One candidate at a time, PW91 runs in SIESTA look for a crystal among 10 films that contain nitrogen with an electron affinity of 4.52 eV, within 0.08 eV. The structures were relaxed beforehand with PBE, a different method. Earlier calculations already provide the band gaps of the candidates, shown here:

| candidate | crystal structure | film | band gap (eV) |
|---|---|---|---|
| Sc3Al2GaN6(11-20) | – | 9 Å, Ga at the surface | 0.973 |
| Nb3N5(001) | Cmcm | 5.2 Å | 0.428 |
| ZnSiN2(11-20) | R3m | 4.6 Å | 1.027 |
| YScInN3(010) | Imm2 | 7.1 Å | 1.193 |
| GaInN2(11-20) | R3m | 10.2 Å | 0.672 |
| Ga2InN3(100) | Cmc2_1 | 5.0 Å | 1.125 |
| Ta3N5(001) | Cmcm | 10.3 Å | 1.147 |
| Mg2SiSnN4(100) | I-4 | 4.7 Å | 0.728 |
| Sc2GaN3(10-10) | P-3m1 | 10.9 Å | 1.038 |
| InBPN(11-20) | P3m1 | 5.1 Å | 0.416 |

The choice is guided by earlier results for films that contain nitrogen: a larger band gap has mostly come with a smaller electron affinity.

First up is YScInN3(010), at 2.57 eV. The result is too low. Next comes Nb3N5(001), whose band gap is smaller (0.428 eV). It gives 4.82 eV. To come down, the next choice is GaInN2(11-20), whose band gap of 0.672 eV is larger. It gives 4.53 eV. This crystal fits the target, so the search stops here.